Using Stillinger-Weber in LAMMPS 22 Jul 2025, we look for the strain along [0001] under uniaxial stress at which the uniaxial stress of CdHgS2 (P3m1) equals −1.972 GPa to within 0.200 GPa. For this question the available settings are -2, -1, +1 and +2 %. Intermediate values cannot be run.

The search begins at +2 %, with a result of 1.887 GPa. The result so far is too high, and more stretching needs more tensile stress. On that basis the search continues with +1 %, which returns 0.946 GPa.

A linear estimate from the last two runs puts the target near −2.1 %. We run at −2 %, the closest setting available, and get −1.892 GPa. This is within the tolerance, so the search ends here.